Mg (hcp): vary biaxial strain in the (0001) plane until the Fermi velocity is 9.881 ×10⁵ m/s (tolerance 0.020 ×10⁵ m/s). Calculated with RPBE using Elk. Before the runs, all structures had been relaxed with PBEsol. Runs are available only at -2, -1, 0, +1 and +2 %.

Run 1, at 0 %: 9.772 ×10⁵ m/s. To see which way to go from a value that is too low, run at +2 %. It gives 9.937 ×10⁵ m/s. A line through the last two results gives about +1.3 %. Nearest setting is +1 %, result 9.878 ×10⁵ m/s. That meets the tolerance. No further runs needed.